We want the biaxial strain in the (0001) plane at which AlFe2BiO6 (R3) has a mean nearest-neighbour distance of 1.9837 Å, within 0.0010 Å. To find it, runs are made with PET-OMat-S in UPET 0.3.1. Calculations can be run only at the following settings: -2.4, -1.6, -0.8 and 0 %.

At 0 %, the starting point, the result is 1.9991 Å. The value so far is too high. Since stretching a crystal usually moves its atoms apart, the next setting to try is -0.8 %, which gives 1.9912 Å. A linear estimate from the last two runs puts the target at roughly -1.56 %. We therefore run at -1.6 %, the closest available setting, and obtain 1.9832 Å. That is close enough to the target to count, and the search ends here.